A search over shear strain between [0001] and [1-100] for a target mean nearest-neighbour distance in NbN (WC type)

This protocol describes a search for the shear strain between [0001] and [1-100] at which the mean nearest-neighbour distance of NbN (WC type) equals 2.196 Å within 0.001 Å. All runs use PBEsol in GPAW. Each run must use one of the settings 0, +0.75, +1.5 and +2.25 %. Other settings are not available.

At 0 %, the first calculation gives 2.212 Å.

The first run used a setting at one end of the available range, and its result came out too high. Only settings on one side are left to try, so the next run uses +1.5 %. It gives 2.196 Å. The target is reached within the tolerance after two runs, and the search is complete.